The aim was to find the thickness of a hydrogen-capped film with (11-20) faces at which SiGe (wurtzite) has an electron affinity of 2.90 eV, to within 0.02 eV, using r2SCAN calculations in the unnamed plane-wave code. The available runs are restricted to 5.9, 7.9, 9.9 and 11.9 Å, and intermediate settings were not computed.

Starting at 5.9 Å, we obtain 2.76 eV. With the first run at an extreme setting giving too low a value, there was only one way to go, and 9.9 Å was run next, giving 3.13 eV. With the target between the values at 5.9 Å and 9.9 Å, we tried 7.9 Å, between the two, which yields 2.89 eV. The result falls within the tolerance, so no further runs are needed. In total the search took three runs.